**Determination of the pressure giving a set lattice parameter a for ThRh2 (P6_3/mmc)**

For ThRh2 (P6_3/mmc), which pressure gives a lattice parameter a of 4.726 Å within 0.003 Å? Calculations with PET-OMat-S in UPET decide. Given: calculations can be carried out at 0, 1.5, 3, 4.5 and 6 GPa and at no intermediate or further setting.

The first run is at 0 GPa and gives 4.735 Å. It is known that pressure usually shortens the lattice parameters. With the value too high, the search moves to 3 GPa, which gives 4.704 Å. By a straight line through the last two points, the target lies at about 0.9 GPa. Next run at 1.5 GPa, the nearest possible setting, gives 4.719 Å. The available settings do not reach 4.726 Å within the tolerance. The bracketing neighbours are 0 GPa and 1.5 GPa, and the closer of the two is 1.5 GPa, with 4.719 Å. Joining the two results by a straight line, the target corresponds to about 0.8 GPa.